**The biaxial strain in the (10-10) plane that gives HgS (P6_3mc) a chosen volume per atom**

The target is a volume per atom of 25.437 Å³ for HgS (P6_3mc), within 0.020 Å³. The setting to vary is biaxial strain in the (10-10) plane. Each run uses PBEsol in VASP 6.6.1. The settings at which a calculation may be performed are restricted to -1.5, -1, -0.5 and 0 %.

The search begins at 0 %. There the value is 25.535 Å³. So far the result was too high. It is known that stretching a crystal usually gives it more volume. That pointed to -1 % as the next setting. The run gave 25.326 Å³. A linear estimate puts the target near -0.47 %. The nearest setting available is -0.5 %. There the result is 25.432 Å³. The target is met within the tolerance. That ends the search after three runs.